**Finding the pressure that gives Si3N4 (P6_3/m) the wanted maximum zone-centre phonon frequency without LO shift**

At which pressure does the maximum zone-centre phonon frequency without LO shift of Si3N4 (P6_3/m) reach 1094 cm⁻¹, within 3 cm⁻¹? To answer this I ran calculations with r2SCAN in VASP. Only the settings 0, 5, 10 and 15 GPa can be run, and no values in between.

A first run at 0 GPa gave a value of 1069 cm⁻¹.

10 GPa was tried next, because the first run, made at the end of the range of settings, gave a value that was too low and left candidates on one side only. It gave 1114 cm⁻¹.

Drawing a straight line through the last two results, one arrives at about 5.6 GPa. The closest setting available is 5 GPa, and it gave 1092 cm⁻¹.

With this result the target is met within the tolerance, after three runs.